For MgSc (CsCl type), where does the uniaxial stress hit 0.88 GPa, to within 0.10 GPa, as we vary the strain along [110] under uniaxial stress? We find out with r2SCAN in VASP 6.6.1. Keep in mind, though, that runs are possible at -1.6, -0.8, +0.8 and +1.6 % and nowhere in between.

Beginning at −1.6 %, the result is −1.20 GPa. The value so far is too low, and since more stretching needs more tensile stress, the next setting to try is −0.8 %, which gives −0.59 GPa. From the last two runs, a straight line suggests about +1.13 %. So +0.8 % is next, being the nearest we have, and it comes out at 0.62 GPa. The last step helped but fell short, so the next run is at +1.6 %, further along. It gives 1.29 GPa. What we end up with is a target, 0.88 GPa, caught between +0.8 % and +1.6 %, two adjacent settings whose results both miss it by more than the tolerance. Of the two, +0.8 % comes closer, giving 0.62 GPa, and a linear estimate between them places the target at about +1.11 %.